Calculations with PBE in VASP are used to find the biaxial strain in the (100) plane at which the effective hole mass of Cs2SnICl5 (I4mm) comes to 1.331 mₑ, within 0.007 mₑ. The available runs cover -1.5, 0, +1.5 and +3 % and nothing in between.

The first run, at 0 %, gives 1.271 mₑ.

This falls short of the target, but with only one result the direction is unclear. A second run at −1.5 % gives 1.244 mₑ.

A straight line through the last two runs reaches the target at about +3.3 %. The nearest available setting is +3 %, which gives 1.374 mₑ.

A linear estimate from the last two results points to about +1.5 %. We run the nearest available setting, +1.5 %, and get 1.329 mₑ.

This lies close enough to the target to end the search.